Question for this entry: which of the 10 films with (11-20) faces that contain arsenic reaches an ionisation energy of 5.45 eV (within 0.02 eV)? Each candidate gets its own HSEsol calculation in VASP 6.6.1. The crystal structures had been relaxed with PBE before these calculations.

Earlier calculations give the following band gaps for the candidates:

| candidate | crystal structure | film | band gap (eV) |
|---|---|---|---|
| Al5As3P2(11-20) | R3m | 8.0 Å | 1.88 |
| AlGaSbAs(11-20) | P3m1 | 8.4 Å | 1.57 |
| B2SbAs(11-20) | P3m1 | 3.6 Å | 1.66 |
| ZnSnAs2(11-20) | P3m1 | 6.3 Å | 0.50 |
| Ga4SbAsP2(11-20) | – | 8 Å, As at the surface | 1.81 |
| Al2AsP(11-20) | P3m1 | 6.0 Å | 1.75 |
| Al5AsP4(11-20) | R3m | 7.9 Å | 1.99 |
| In3SbAsP(11-20) | P3m1 | 4.4 Å | 2.03 |
| Al3As2P(11-20) | P3m1 | 4.0 Å | 2.76 |
| AlIn2As2P(11-20) | P3m1 | 8.4 Å | 1.86 |

From what I have seen before for films with (11-20) faces that contain arsenic, the band gap and the ionisation energy tend to rise together. I pick candidates on that basis.

I started with In3SbAsP(11-20) and got 5.56 eV.

That is too high, so next is a crystal with a smaller band gap: Ga4SbAsP2(11-20), at 1.81 eV. It gives 5.58 eV.

The rule of thumb fails for Ga4SbAsP2(11-20): the result moved away from the target. There is more to it than the band gap. To bring the value down I chose AlGaSbAs(11-20), whose band gap of 1.57 eV is smaller. Its result is 5.45 eV.

Good enough: this crystal meets the target, and it took three runs.